At which biaxial strain in the (0001) plane does the volume per atom of Zr2Ti3N5 (R-3m) reach 10.816 Å³, within 0.040 Å³? I answer this with MACE-MPA-0 calculations in MACE. I could only run the calculations at -3, -1.5, 0, +1.5 and +3 %.

The first run, at 0 %, gives 10.624 Å³. So far the result is too low, and stretching a crystal usually gives it more volume. I therefore tried +3 % next and got 10.989 Å³. From a straight line through the last two points, the target should lie at about +1.6 %. The closest setting I can use is +1.5 %, and it gives 10.803 Å³. It meets the target of 10.816 Å³ within the tolerance, so I made no further runs.